## Searching crystals that contain titanium for a target formation energy

Calculations with GPAW at the PBE+D3(BJ) level are applied to 12 crystals that contain titanium, one at a time, to find a crystal whose formation energy is -0.53 eV/atom within 0.04 eV/atom. Each candidate's mean atomic mass, known from the outset, is collected in the table that follows.

```json
[
  {"candidate": "ZrTiTe4", "structure": "P2/m", "mean atomic mass (u)": 108.25},
  {"candidate": "Ti5Se8S2", "structure": "P-3m1", "mean atomic mass (u)": 62.35},
  {"candidate": "ZrHfTi2S8", "structure": "P3m1", "mean atomic mass (u)": 51.83},
  {"candidate": "TiBrO", "structure": "Pmmn", "mean atomic mass (u)": 47.92},
  {"candidate": "TiPt2Te5Se", "structure": "P3m1", "mean atomic mass (u)": 128.33},
  {"candidate": "HfTi2WS8", "structure": "P-6m2", "mean atomic mass (u)": 59.55},
  {"candidate": "Zr3TiTe4Se4", "structure": "P3m1", "mean atomic mass (u)": 95.65},
  {"candidate": "TiSeS", "structure": "P-6m2", "mean atomic mass (u)": 52.97},
  {"candidate": "ZrHf2TiCl12", "structure": "P-31m", "mean atomic mass (u)": 57.59},
  {"candidate": "TiMo3S8", "structure": "P-6m2", "mean atomic mass (u)": 49.35},
  {"candidate": "Ti2ReMoS8", "structure": "P3m1", "mean atomic mass (u)": 52.86},
  {"candidate": "HfTiPtSe6", "structure": "P3m1", "mean atomic mass (u)": 99.47}
]
```

Earlier results for crystals that contain titanium point to a common trend: where the mean atomic mass is higher, the formation energy is mostly higher as well. This relation guided the choice of candidates. The first calculation, for ZrTiTe4, returns -0.79 eV/atom. Since the target is undershot, the next candidate is TiPt2Te5Se, whose mean atomic mass is higher at 128.33 u, and it returns -0.52 eV/atom. This value matches the target of -0.53 eV/atom within the tolerance, so this crystal is the one sought.